For Mn2FeNi12Pt (Pmmm), which biaxial strain in the (010) plane gives a maximum atomic spin moment of 3.25 μB? A result within 0.01 μB counts. We find out with PBEsol in VASP. Only a fixed set of settings can be run: -2, -1, 0, +1 and +2 %.

First run: at 0 %, we get 3.20 μB.
Too low. We do not yet know which way the setting should move. A second run at -1 % gives 3.16 μB.
From the last two runs, a linear estimate puts the target at about +1.2 %. We take +1 %, the closest available. It gives 3.25 μB.
This is close enough to the target of 3.25 μB, and we stop after three runs.